Problem: determine the strain along [100] under uniaxial stress that gives Cr2Al (I4/mmm) a Fermi velocity of 3.027 ×10⁵ m/s ± 0.002 ×10⁵ m/s. Method: r2SCAN+rVV10, as run in the unnamed code. For this question, the available settings are -2, -1, 0, +1 and +2 % only.

A first calculation at +1 % gives 2.987 ×10⁵ m/s. This is too low. One run does not show which direction to take, so a second run is made at +2 %, giving 2.960 ×10⁵ m/s. The result moved in the wrong direction. A run at −1 %, on the other side, gives 3.032 ×10⁵ m/s. Between −1 % and +1 % the value passes the target. The next run, at 0 %, yields 3.021 ×10⁵ m/s. The target of 3.027 ×10⁵ m/s falls between the results of two adjacent settings, −1 % and 0 %. Both miss the tolerance. The nearer result belongs to −1 % and is 3.032 ×10⁵ m/s. On a straight line between the two results, the target is reached at about −0.5 %.